At what biaxial strain in the (001) plane does the mean nearest-neighbour distance of NiPdPtRu3 (Pmm2) reach 2.5642 Å, within 0.0020 Å? Calculations with CHGNet 0.3.0 in the chgnet package answer the question. The calculations could be run only at -1, 0, +1 and +2 %.

A first run at 0 % returns 2.5790 Å. The result lies above the target. A second run, at −1 %, is needed to find the direction. It yields 2.5857 Å.

Drawing a straight line through the last two results points to about +2.2 %. The closest setting we can use is +2 %. It gives 2.5490 Å. By a linear estimate, the target lies near +0.8 %. The next run uses the closest setting, +1 %. It returns 2.5635 Å. This meets the target closely enough, and the search ends.

All of the calculations described so far appear below. They are listed in the order they were run.

```
strain (%)  mean nearest-neighbour distance (Å)
0                                        2.5790
−1                                       2.5857
2                                        2.5490
1                                        2.5635
```